### Target density for Ni2AsP (Amm2): a search over the biaxial strain in the (001) plane

This section describes how I searched for the biaxial strain in the (001) plane at which the density of Ni2AsP (Amm2) equals 7.21 g/cm³ within 0.01 g/cm³, with calculations at the PBEsol level in VASP. Only -1.5, -1, -0.5 and 0 % can be used as settings.

Starting at 0 %, I obtain 7.12 g/cm³. The value so far is too low. Since stretching a crystal usually lowers its density, I moved to −0.5 %, which gave 7.15 g/cm³.

A linear estimate from the last two points gives about −1.50 %, so I chose the nearest available setting, −1.5 %. This yields 7.21 g/cm³. This falls within the tolerance, which ends the search after three runs.